**Finding the biaxial strain in the (001) plane that gives Cu2ZnSnSe4 (I-42m) a chosen band gap**

Calculations with HSE06 in VASP determine the biaxial strain in the (001) plane that brings the band gap of Cu2ZnSnSe4 (I-42m) to 0.625 eV within 0.003 eV. Crystal structures relaxed with PBEsol before these calculations. Of all settings, only -1.6, -0.8, 0, +0.8 and +1.6 % can be used for runs.

At 0 % the value is 0.605 eV.

The result is too low, but a single run does not give the direction. At -1.6 %: 0.623 eV.

That matches 0.625 eV within tolerance, and the search stops here, after two runs.